Among 10 crystals with the rock-salt structure, one with a maximum zone-centre phonon frequency without LO shift of 139.25 cm⁻¹, within 10.00 cm⁻¹, is wanted. Calculations with LDA in SIESTA treat one candidate at a time. Previous calculations supply the mean nearest-neighbour distance for all candidates. They are listed below.

| candidate | mean nearest-neighbour distance (Å) |
|---|---|
| SnAs | 2.8566 |
| SnP | 2.7537 |
| MgO | 2.0934 |
| GaAs | 2.6480 |
| HfGe | 2.6638 |
| ZrC | 2.3237 |
| HfSi | 2.6247 |
| HfO | 2.2390 |
| MgSe | 2.7143 |
| VN | 2.0286 |

Among crystals with the rock-salt structure, a larger mean nearest-neighbour distance has in earlier results mostly gone together with a lower maximum zone-centre phonon frequency without LO shift. The search draws on this tendency.

1. We begin with HfSi, which gives 360.70 cm⁻¹.
2. The value lies above the target. A larger mean nearest-neighbour distance is called for, and SnAs, at 2.8566 Å, gives 95.21 cm⁻¹.
3. A straight line through the last two results puts the target at a mean nearest-neighbour distance of about 2.8181 Å. Among the remaining candidates, SnP comes nearest with 2.7537 Å, and it gives 138.15 cm⁻¹.

With this result the target is met within the tolerance. This crystal is the answer, and the search took three runs.